The strain along [010] under uniaxial stress at which YAl2In2N5 (Cm) has the wanted effective hole mass

Goal: find the strain along [010] under uniaxial stress at which YAl2In2N5 (Cm) has an effective hole mass of 1.26 mₑ (±0.03 mₑ). All runs used RPBE in SIESTA. Relaxation was done separately, with PBE. Runs are only available at -2, -1, 0 and +1 %.

First run at 0 %, result 1.55 mₑ. That is too high, and one run doesn't tell which way to go, so I tried −2 %: 1.26 mₑ. That is close enough, so the search stops after two runs.